We want to know at which strain along [0001] under uniaxial stress the uniaxial stress of Pt6Si2Ge (P-6) comes to 1.86 GPa, give or take 0.20 GPa. The calculations were done with PBEsol in VASP. I should say that runs are possible at -2, -1, +1 and +2 % and at nothing in between.

At +1 %, the first calculation gave 0.90 GPa. Up to now the value is too low. It is known that more stretching needs more tensile stress. Following that, the search moves on to +2 %, where the result is 1.77 GPa. This result is close enough to 1.86 GPa, so no further runs are needed. The search took two runs in total.